The question for In2Te3 (Imm2) is this: at which share of Te replaced by S does its formation energy come to −0.437 eV/atom, within 0.010 eV/atom? Calculations with PBE in ABINIT will tell us. The calculations, however, can be carried out only at 0, 33.3, 66.7 and 100 %, so any answer has to come from among these settings.

The first run, at 0 %, gives −0.311 eV/atom.

The first run was made at one end of the range of settings, and its value came out too high. Only settings on one side of it are left to try, so we turn next to 33.3 %, which gives −0.358 eV/atom.

The straight line through the two most recent runs crosses the target at about 89 %. Taking the closest available setting, 100 %, we find −0.533 eV/atom.

Fitting a straight line to the last two points, we expect the target at about 63 %, so the next run is at 66.7 %, the nearest available setting. It yields −0.442 eV/atom.

At 66.7 % we have −0.442 eV/atom, close enough to −0.437 eV/atom, and the search is complete after four runs.